We look for the biaxial strain in the (001) plane that gives La3Tl (Cu3Au type) a volume per atom of 32.2 Å³, within 0.1 Å³. Each run is an r2SCAN calculation in VASP. Runs were possible at a fixed set of settings only. These were -2.4, -1.2, 0, +1.2 and +2.4 %.

We start at 0 %. The result is 32.6 Å³.

It is known that stretching a crystal usually gives it more volume. With the value too high, the search turns to -2.4 %. The result there is 31.8 Å³.

Fitting a straight line to the last two runs gives about -1.2 %. So the next run is at -1.2 %. It gives 32.2 Å³.

That meets the target of 32.2 Å³, so the search is over.